At which thickness of a film with (11-20) faces does the electron affinity of AlN (wurtzite) reach 2.667 eV, within 0.020 eV? Calculations with r2SCAN in VASP answer this. Structure relaxation was done with PBE prior to the calculations listed here. Values are available at 4.7, 6.3, 7.8 and 9.4 Å. Other settings have no entries.

We start at 4.7 Å. This gives 3.083 eV. At the end setting of the first run, the value was too high. So the search can only move one way. 6.3 Å comes next, with a result of 2.795 eV. The last step went the right way but not far enough. The next run is at 7.8 Å, further on. It gives 2.677 eV. This matches the target of 2.667 eV within the tolerance. The search stops after three runs.